## Adjusting the share of Th replaced by Y until ThN (rock salt) has the required mean nearest-neighbour distance

I looked for the share of Th replaced by Y at which the mean nearest-neighbour distance of ThN (rock salt) hits 2.58 Å (tolerance 0.01 Å), using r2SCAN in the unnamed plane-wave code. Runs are only available at 0, 25, 50, 75 and 100 %.

At 100 % the result is 2.45 Å. Since the starting run used an extreme setting and fell short, everything left lies on one side of it. 75 % is next and gives 2.49 Å. A linear estimate from the last two runs points to about 19 %, so I ran the nearest setting, 25 %: 2.56 Å. The last two runs, joined by a straight line, put the target near 11 %. The closest available, 0 %, gives 2.58 Å. This is within the tolerance, and the search is done.